Screening of films with (110) faces for a prescribed electron affinity

From 17 films with (110) faces, a crystal with an electron affinity of 2.762 eV, within 0.200 eV, is to be found. Candidates are calculated singly with PBE in CP2K. Values of band gap already calculated for the candidates are collected in the following table.

| candidate | crystal structure | film | band gap (eV) |
|---|---|---|---|
| SrCa2F6(110) | – | 10 Å, F at the surface | 6.523 |
| In2Ge2O7(110) | C2/m | 16.0 Å | 1.387 |
| SrTe(110) | rock salt | 9.4 Å | 1.522 |
| TiSnS4(110) | Imma | 7.6 Å | 0.558 |
| Ge6P2N4O3(110) | – | 9 Å, P at the surface | 0.597 |
| ZnO(110) | zinc blende | 6.5 Å | 1.375 |
| MgHf2IN3(110) | P4/mmm | 4.5 Å | 1.113 |
| AlAs(110) | zinc blende | 8.1 Å | 1.193 |
| SiGeSn(110) | C2/m | 7.9 Å, H-capped | 1.644 |
| Si7S12O2(110) | – | 14 Å, O at the surface | 3.152 |
| BAs(110) | zinc blende | 13.5 Å | 0.455 |
| CsI(110) | rock salt | 8.3 Å | 2.939 |
| AgGaS2(110) | I-42d | 6.1 Å | 1.949 |
| HfO2(110) | P4_2/mnm | 10.4 Å | 2.911 |
| NbCrO4(110) | I4_1md | 9.4 Å | 0.926 |
| MgSiN2(110) | I-42d | 9.8 Å | 2.596 |
| KAg3Se2(110) | C2/m | 4.2 Å | 2.099 |

Among films with (110) faces, a larger band gap has mostly been found together with a smaller electron affinity in earlier calculations, and the search is guided accordingly.

1. The search starts with Ge6P2N4O3(110), for which 4.968 eV is obtained.
2. Since the value is too high, CsI(110) is calculated next for its larger band gap of 2.939 eV. The result is 1.663 eV.
3. A linear estimate from the last two results places the target near a band gap of 2.160 eV. The closest remaining candidate, KAg3Se2(110) at 2.099 eV, yields 2.652 eV.

This crystal is therefore the one that was sought, and the search ends.